We wish to determine the biaxial strain in the (001) plane that brings the density of Zn2CdO3 (Cmc2_1) to 5.873 g/cm³, to within 0.006 g/cm³. The calculations are made in UPET with PET-OMat-S+D3(BJ). The calculations can be carried out only at the following settings: 0, +1, +2 and +3 %.

Our starting point is 0 %, which gives 5.989 g/cm³. Our result is too high, and we use what is known to decide the next step. As stretching a crystal usually lowers its density, the appropriate setting is +2 %. With it we obtain 5.903 g/cm³.

A linear estimate from the last two runs places the target near +2.7 %. The closest setting we can use is +3 %, and there the result is 5.875 g/cm³. With this result the target is met within the tolerance. In total the search required three runs.

To close this part, the runs are shown once more in a single table, in the order in which they were done.

```
strain (%)  density (g/cm³)
0                     5.989
2                     5.903
3                     5.875
```